This workflow searches for the biaxial strain in the (001) plane that brings the density of ZnGeP2 (I-42d) to 4.17 g/cm³ (tolerance 0.01 g/cm³). Each run is a PET-MAD-S 1.6 calculation in UPET. No intermediate settings are available, as runs are limited to -3, -2, -1 and 0 %.

A first calculation at -3 % returns 4.30 g/cm³. At this point the result is too high. It is known that stretching a crystal usually lowers its density, so the search moves to -2 %, obtaining 4.25 g/cm³. A straight line through the last two runs reaches the target at about -0.4 %. The nearest available setting is 0 %, which gives 4.15 g/cm³. The runs at -2 % and 0 % fall on either side of the target. A run at -1 %, which lies between them, yields 4.20 g/cm³. No setting meets the tolerance. The target of 4.17 g/cm³ lies between the results for the neighbouring settings -1 % and 0 %, but neither is close enough. The nearer is 0 %, at 4.15 g/cm³. A straight line between the two results reaches the target at about -0.4 %.